The target is a density of 9.044 g/cm³ for AlBiO3 (R3c), with an accepted deviation of 0.030 g/cm³. The required pressure is found from a series of PBEsol calculations in GPAW 26.7.0. Runs are possible at the following settings only: 0, 2.5, 5 and 10 GPa.

The first run is made at 0 GPa and gives 8.505 g/cm³. The next setting is 5 GPa, since the value so far is too low and pressure raises the density. The run with 5 GPa returns 8.795 g/cm³. A linear estimate places the target at about 9.3 GPa. Since 10 GPa is the nearest setting available, the next run is made there, with a result of 9.049 g/cm³. The search therefore ends, the target of 9.044 g/cm³ having been reached within the tolerance after three runs.